At what share of La replaced by Y does LaH2F (P6/mmm) reach a band gap of 2.09 eV, to within 0.06 eV? Calculations with PBEsol in the unnamed code can settle this. For this one, runs can be done at 0, 33.3, 66.7 and 100 % and nowhere in between.

Starting at 0 %, the run gives 2.30 eV. Too high on the first try, and that try was already at one end of the range. So the remaining candidates all lie on one side, and the next run uses 66.7 %, giving 1.72 eV. From the last two results, a straight line hits the target at roughly 24 %. The nearest setting, 33.3 %, gives 2.11 eV. That is within the tolerance, so the search stops here.